Search over pressure for a target lattice parameter c of ScAg4 (I4/m)

It is to be determined at which pressure the lattice parameter c of ScAg4 (I4/m) is 3.991 Å, with a tolerance of 0.004 Å. PBEsol calculations in VASP are used for this. Calculations can be carried out only at the following settings: 0, 2, 4, 6 and 8 GPa.

A first run was made at 0 GPa, giving 4.035 Å. With the value so far being too high, the search is moved towards 2 GPa, because pressure usually shortens the lattice parameters. This run gives 4.013 Å. Drawing a straight line through the last two results gives about 4.0 GPa for the target. At 4 GPa, the nearest setting available, 3.993 Å was found. The result lies within the tolerance of the target, and no further runs are made. In total, three runs were required.